Here the task is to find, among 11 crystals of space group P2/m, a crystal whose density is 6.06 g/cm³, with a tolerance of 0.20 g/cm³. Each candidate is calculated separately with PBE, running VASP.

The table below lists the mean atomic mass of each candidate, which is already known.

```
candidate	mean atomic mass (u)
Ru3WO8	51.3
Zr3Ti3V2C4N4	39.0
Ta2NbWS8	74.6
AgMo5	97.9
ZrHfNb2Se8	90.6
BaSiF6	34.9
Ba4SnPbO8	71.7
ScAlCu2O4	32.9
Sc2GaInN4	41.3
MnFeCoNi	57.1
Ta3VO8	60.1
```

Within crystals of space group P2/m, earlier results point to a trend: the mean atomic mass and the density mostly increase together. I choose the next candidate with this in mind. Starting with ZrHfNb2Se8, I get 6.85 g/cm³. That is too high, so I turn to a crystal with a lower mean atomic mass: Ta2NbWS8, at 74.6 u. It gives 6.38 g/cm³. A straight line through the last two results puts the target at a mean atomic mass of about 63.7 u. Of the crystals left, Ta3VO8 comes nearest, at 60.1 u, and it gives 8.51 g/cm³. This goes against the rule of thumb: Ta3VO8 takes me further from the target. So the mean atomic mass is not the whole story, and I keep going. Since the value lies above the target, I choose a crystal with a lower mean atomic mass. This is ScAlCu2O4 (32.9 u), which gives 4.68 g/cm³. A linear estimate from the last two runs gives a mean atomic mass of about 42.7 u. The closest candidate still available is Sc2GaInN4, at 41.3 u, and it comes out at 5.96 g/cm³. That is within the tolerance, so this is the crystal I was looking for.